This exercise looks for a band gap of 2.1 eV, within 0.1 eV, among 9 crystals that contain scandium. Candidates are run one after the other with r2SCAN0 in VASP. All structures had been relaxed beforehand with PBEsol. For guidance we use the mean atomic mass, which is known for all candidates:

```
candidate	mean atomic mass (u)
ScInCu2O4 (P-3m1)	43.86
Sc3AlN4 (Cmmm)	27.23
ScBiTeO2 (I4mm)	82.71
Sc3InN4 (Cmmm)	38.21
ScPtSb (half-Heusler)	120.60
Sc2GeTe2Se2 (P1)	82.24
ScAlB2N4 (Pm)	18.70
BaSrScTaO6 (F-43m)	54.69
Y2ScGaN4 (P4mm)	43.56
```

Earlier results for crystals that contain scandium show that those with a higher mean atomic mass mostly have a smaller band gap. This guides the choice of the next candidate.

For BaSrScTaO6, the first candidate, the calculation gives 5.8 eV. We need a lower value and therefore a higher mean atomic mass. The next candidate, ScPtSb (120.60 u), yields 1.7 eV. The value is too low. ScBiTeO2, with a lower mean atomic mass of 82.71 u, comes next and gives 2.1 eV. With this result the target of 2.1 eV is met, and the search among the crystals is complete.